# The share of O replaced by S at which LiNO3 (R-3c) reaches a target formation energy

This section records a search for the share of O replaced by S that brings the formation energy of LiNO3 (R-3c) to -1.11 eV/atom, with a tolerance of 0.06 eV/atom. All runs use LDA in the unnamed code. Calculations are available only at the following settings: 0, 16.7, 50, 83.3 and 100 %.

The search begins at 83.3 %, which gives -0.33 eV/atom. Too high so far. To find out which way to move, a second run is made at 50 %, and it yields -0.68 eV/atom. On a straight line through the two latest runs, the target falls at about 9 %. At 16.7 %, the nearest setting, the value is -1.07 eV/atom. This is within the tolerance, and the search ends after three runs.